## Screening crystals of space group Pmn2_1 for a target minimum direct gap

Search among 8 crystals of space group Pmn2_1 for a minimum direct gap of 0.794 eV, within 0.100 eV. Method: PBE+D3(BJ) in CP2K, one candidate per run. The volume per atom of each candidate is known from earlier calculations:

| candidate | volume per atom (Å³) |
|---|---|
| AlHO2 | 7.1 |
| Al2AsP | 21.5 |
| Zn2SeS | 21.1 |
| BaCaH4 | 14.9 |
| SrCaH4 | 13.0 |
| MgZnO2 | 12.2 |
| LiAgF2 | 13.1 |
| Al2PN | 14.5 |

Earlier results for crystals of space group Pmn2_1 show that those with a larger volume per atom mostly have a smaller minimum direct gap. This guides the choice of candidates.

1. First candidate: MgZnO2. Its minimum direct gap is 1.724 eV.
2. Too high. Next is Al2PN, with the larger volume per atom of 14.5 Å³, giving 0.299 eV.
3. The last two results, joined by a straight line, place the target near a volume per atom of 13.7 Å³. LiAgF2, with 13.1 Å³, is closest of those left. Result: 1.661 eV.

The search ended without a match. The results so far and the search rule place the wanted volume per atom between 13.1 Å³ and 14.5 Å³. No untried candidate falls in that range. The closest result was for Al2PN, at 0.299 eV.